## GaInSeS (single layer): film height against biaxial strain in its plane

Which biaxial strain in its plane brings the film height of GaInSeS (single layer) to 5.050 Å? We accept results within 0.006 Å. Each run is done with GPAW at the PBE level. Only the settings -1.5, -0.75, 0, +0.75 and +1.5 % are available for runs.

We start at +0.75 %. The result is 5.017 Å. The value is below the target. To find the direction, a second run is made at -0.75 %. The result is 5.075 Å. A straight line through the last two runs reaches the target at about -0.10 %. The nearest available setting is 0 %, which gives 5.046 Å. The result falls within the tolerance. The search is done, with three runs in total.